Using LDA (VWN) in FLEUR, I searched for the biaxial strain in its plane at which the calculated band gap of Ge2Sn2Se3S (single layer) equals 0.81 eV to within 0.01 eV. The crystal structures were relaxed beforehand with rev-vdW-DF2. Calculations can be carried out only at the following settings: -0.5, 0, +0.5 and +1 %.

I started the search at +1 %, which gave 0.89 eV. Starting from an extreme setting gave a value that was too high. With every remaining setting on one side, 0 % was tried next, and the result was 0.78 eV. A linear estimate from the last two runs places the target near +0.27 %. I therefore ran at +0.5 %, the closest setting available, and obtained 0.83 eV. Neither 0 % nor +0.5 % brought the result within the tolerance, although these adjacent settings bracket the target of 0.81 eV. The best of the two is +0.5 %, at 0.83 eV. By linear interpolation, the target would be met at approximately +0.30 %.